Our aim is to tune the share of S replaced by As until the distance to the site's neighbours of Zn2CdS3 (P3m1) equals 2.470 Å within 0.002 Å, with every step computed using SevenNet-0 in SevenNet 0.13.0. A run is possible at each of 0, 3.7, 8.33 and 16.67 %, and these are the only settings we can use.

A first calculation at 8.33 % returns 2.476 Å. Because the value exceeds the target and one point alone does not reveal the trend, we add a run at 16.67 %, which yields 2.506 Å. That step was in the wrong direction, and a run on the other side, at 0 %, yields 2.442 Å. With the target enclosed by the runs at 0 % and 8.33 %, the next choice is 3.7 %, between these two settings. There the result is 2.471 Å. This lies within the tolerance of the target, so the search ends here. If we interpolate between the calculated points, the value of exactly 2.470 Å corresponds to roughly 3.57 %.